This section asks what biaxial strain in the (11-20) plane brings the band gap of AlN (wurtzite) to 6.029 eV. A tolerance of 0.008 eV applies, and the calculations use G0W0@PBE in VASP 6.6.1. Before these calculations, all structures had been relaxed with PBE. Runs can be carried out at -4.5, -3, -1.5 and 0 %, and at no other setting.

The search begins at 0 %, which yields 5.628 eV. The first run used an extreme setting, and its value was too low. Only settings on one side therefore remain. The next run uses -1.5 %. It gives 5.769 eV. Drawing a straight line through the two latest points places the target near -4.3 %. The run is made at -4.5 %, the nearest available setting, and gives 6.030 eV. This meets the target of 6.029 eV within the tolerance. Three runs were needed in total.

The table below lists all runs described above. They appear in the order in which they were made.

```json
[
  {"strain (%)": 0, "band gap (eV)": 5.628},
  {"strain (%)": -1.5, "band gap (eV)": 5.769},
  {"strain (%)": -4.5, "band gap (eV)": 6.030}
]
```